We look for the biaxial strain in the (111) plane at which Cs3Rb (Fm-3m) has a volume per atom of 103.91 Å³, within 0.30 Å³. The runs use PBEsol in GPAW. Runs can be carried out at -2, -1, 0, +1 and +2 % and at no other setting.

At 0 %, the first run yields 100.87 Å³. The value so far is too low. Since stretching a crystal usually gives it more volume, the next run uses +2 %. It gives 104.06 Å³. The tolerance is met, so no further run is needed. Interpolation places exactly 103.91 Å³ at roughly +1.91 %.